### Looking through crystals that contain titanium for a given density

Which of these 13 crystals that contain titanium has a density of 6.128 g/cm³, within 0.100 g/cm³? I answered this with vdW-DF-C09 calculations in SIESTA, one candidate after another. I already have the mean atomic mass for all candidates, as follows.

| candidate | structure | mean atomic mass (u) |
|---|---|---|
| TiRh | CsCl type | 75 |
| TiO2 | I4_1/amd | 27 |
| CaTiSnPbO6 | F-43m | 51 |
| Ba2HfTiO6 | Fm-3m | 60 |
| LaTi2SbO6 | Cm | 45 |
| PbTiO3 | cubic perovskite | 61 |
| Ti2FeTe3Se | Cm | 88 |
| TiWO4 | Cmmm | 49 |
| TiWO5 | Amm2 | 45 |
| Ti4Cr2AlSn | R-3m | 55 |
| BaSrTi2O6 | Pm | 42 |
| Ti3Fe3Sn2 | P-6m2 | 69 |
| BaTiO3 | Amm2 | 47 |

Earlier results for crystals that contain titanium show that those with a higher mean atomic mass mostly have a higher density. I use this to guide the choice.

1. The first candidate is Ba2HfTiO6, and its density comes out as 7.341 g/cm³.
2. That is too high, so I take a crystal with a lower mean atomic mass: LaTi2SbO6, with 45 u. It gives 6.176 g/cm³.

That matches the target of 6.128 g/cm³, so the search ends here after two runs.